**Pressure needed for a given minimum optical phonon frequency in HfSe2 (CdI2 type)**

Runs with PBE+D3(BJ) in GPAW 26.7.0 are used to find the pressure at which HfSe2 (CdI2 type) reaches a minimum optical phonon frequency of 102 cm⁻¹. A deviation of up to 1 cm⁻¹ is accepted. We can run at 0, 1, 2 and 4 GPa. No other settings are possible.

A run at 4 GPa comes first. It gives 109 cm⁻¹.

The first run at an extreme setting gave a value that was too high. This leaves settings on one side only. We therefore try 2 GPa. The result is 105 cm⁻¹.

Not far enough yet. Continuing in the same direction to 1 GPa gives 102 cm⁻¹.

This is within the tolerance of the target, 102 cm⁻¹. The search ends here, after three runs.